## Matching a set band gap for K2Si2O5 (I4_1/a) by varying the biaxial strain in the (110) plane

This entry records a search for the biaxial strain in the (110) plane that brings the band gap of K2Si2O5 (I4_1/a) to 4.494 eV, with a tolerance of 0.002 eV. Each run uses PBEsol in VASP 6.6.1. Calculations are available only at -2, -1, 0, +1 and +2 %.

Starting at 0 %, the result is 4.479 eV. This lies below the target. To establish the direction, a second run is carried out at -1 %, which gives 4.491 eV.

Still short of the target, though in the right direction. Going further, to -2 %, gives 4.495 eV. This lies within the tolerance, so the search ends here.